For Rh2O3 (R-3c), the aim is to find the biaxial strain in the (0001) plane at which the density comes to 7.712 g/cm³ within 0.009 g/cm³. Calculations with PBE, carried out in the unnamed plane-wave code, settle the matter. Runs are possible at no settings other than 0, +1, +2 and +3 %, so the question can be answered only to within the spacing of this set.

Starting at +3 %, one obtains 7.597 g/cm³. It is known that stretching a crystal usually lowers its density. With the current value too low, this fixes the side on which the search must continue, and the run with +2 % returned 7.655 g/cm³.

The last two runs, joined by a straight line, suggest that the target is reached at about +1.0 %. We therefore take +1 %, the nearest setting, and obtain 7.714 g/cm³. The value is within the tolerance, so the search stops at this point.